Which of these 10 crystals of space group I-4m2 reaches a maximum zone-centre phonon frequency without LO shift of 831 cm⁻¹, within 20 cm⁻¹? We find out by running PBEsol in GPAW on one candidate after another.

From earlier calculations we already know the bulk modulus of each candidate:

```
candidate,bulk modulus (GPa)
AlIn2AsP2,69.87
Zn3TeS2,67.31
Al3As2P,76.95
ZrHfO4,188.62
Mg2HgSe2S,51.60
Al2BAsP2,97.51
LuTaO4,175.02
TiSi2C3,200.11
BeCd2Se3,59.88
Cd2HgTe2Se,45.28
```

We can use a trend from earlier results. For crystals of space group I-4m2, the maximum zone-centre phonon frequency without LO shift is mostly higher where the bulk modulus is higher. The first candidate, AlIn2AsP2, comes out at 397 cm⁻¹. Too low, so we move to a higher bulk modulus and try TiSi2C3 (200.11 GPa), which gives 821 cm⁻¹. That is within the tolerance, so the search is over.